Which of 11 crystals that contain tantalum has a density of states near the Fermi level of 0.196 states/eV per atom, within 0.030 states/eV per atom? The density of states near the Fermi level is calculated for one candidate at a time with LDA in VASP 6.6.1. The mean nearest-neighbour distance of each candidate is known from previous calculations:

| candidate | mean nearest-neighbour distance (Å) |
|---|---|
| Hf2Ta3 (C2/m) | 2.8168 |
| Ta2V2SiC3 (R3m) | 2.1561 |
| TaWSiC (R3m) | 2.2554 |
| TiTaSi2 (Pmmm) | 2.5652 |
| TaNbC2 (P4/mmm) | 2.2078 |
| CaTaNb2O6 (Amm2) | 2.0091 |
| TaRu2N3 (P-6m2) | 2.1067 |
| Ta5Mo3 (R32) | 2.6224 |
| Ta3CN2 (R32) | 2.2158 |
| TaNbSi (P3m1) | 2.5279 |
| Ta2VCN2 (Amm2) | 1.9852 |

Earlier results for crystals that contain tantalum show that those with a larger mean nearest-neighbour distance mostly have a higher density of states near the Fermi level. This guides the choice.

1. Run 1 is Ta3CN2. Its density of states near the Fermi level is 0.430 states/eV per atom.
2. Since the value is above the target, a candidate with a smaller mean nearest-neighbour distance follows: CaTaNb2O6, at 2.0091 Å. Result: 0.298 states/eV per atom.
3. This is too high, so the next candidate has a smaller mean nearest-neighbour distance: Ta2VCN2, with 1.9852 Å. It gives 0.203 states/eV per atom.

It matches the target of 0.196 states/eV per atom. Search complete after three runs.